Among 13 point defects in crystals that contain nitrogen, which one has a substitution energy of 1.6 eV, within 0.4 eV? I find out with r2SCAN calculations in the unnamed code, one crystal at a time. Before starting, I list the change in volume per atom of the candidates, which earlier calculations have already provided.

| candidate | crystal structure | defect | change in volume (%) |
|---|---|---|---|
| AlGa2N3 | R3 | Si-doped, cell of 48 atoms | 0.096 |
| HfN | rock salt | Sb-doped, cell of 54 atoms | 1.085 |
| CN | Pnnm | Se-doped, cell of 64 atoms | 3.535 |
| Ag3SeNO3 | R3c | Sn-doped, cell of 32 atoms | -0.609 |
| YScInN3 | I4mm | C-doped, cell of 30 atoms | 0.964 |
| MgSiN2 | Pna2_1 | Sn-doped, cell of 32 atoms | 3.573 |
| Ti2N | I4_1/amd | Se-doped, cell of 30 atoms | 5.127 |
| YSc3InN5 | R3m | O-doped, cell of 40 atoms | -0.291 |
| Nb2CN | R-3m | Sb-doped, cell of 28 atoms | 1.890 |
| GaAl3N4 | Pm | Si-doped, cell of 32 atoms | 0.301 |
| Mg3BN3 | P6_3/mmc | P-doped, cell of 56 atoms | 3.647 |
| Ti2CN | Pmmn | O-doped, cell of 32 atoms | 0.227 |
| YSc3Al2N6 | C2 | Mg-doped, cell of 36 atoms | 0.223 |

Among point defects in crystals that contain nitrogen, earlier results show that a larger change in volume per atom mostly comes with a higher substitution energy. So I use the change in volume per atom to decide which candidate to try. Starting with Sn-doped Ag3SeNO3, I find -0.1 eV. Too low. The next candidate should have a larger change in volume per atom, so I pick Si-doped GaAl3N4 (0.301 %), which gives 3.4 eV. From a linear estimate through the last two results, I expect the target near a change in volume per atom of -0.167 %. The closest remaining candidate is O-doped YSc3InN5, at -0.291 %. It yields -3.0 eV. A straight line through the last two results puts the target at a change in volume per atom of about 0.134 %. Of the candidates left, Si-doped AlGa2N3 comes nearest (0.096 %), and it gives 1.0 eV. The last two results, joined by a straight line, point to a change in volume per atom of about 0.154 %. I pick Mg-doped YSc3Al2N6, the nearest remaining candidate with 0.223 %, which gives 1.5 eV. This is the crystal I was looking for, so the search ends after five runs.